Which share of Ge replaced by Si gives GeSnO4 (Cmmm) the wanted lattice parameter b

MACE-MPA-0 calculations in MACE are used to find at which share of Ge replaced by Si the lattice parameter b of GeSnO4 (Cmmm) equals 6.5373 Å, within 0.0050 Å. The accessible settings are limited to 0, 25, 50, 75 and 100 %, and no intermediate values can be run.

Starting at 75 %, the result is 6.5489 Å.

This is too high, and one run does not show which way to go, so a second run is made at 50 %. It gives 6.5709 Å.

A run on the other side, at 100 %, follows because the last step led away from the target. It gives 6.5231 Å.

No setting meets the tolerance. The target of 6.5373 Å lies between the results for 75 % and 100 %, which are neighbouring settings, but neither result is close enough. The closest is 75 %, with 6.5489 Å. A straight line between the two results reaches the target at about 86 %.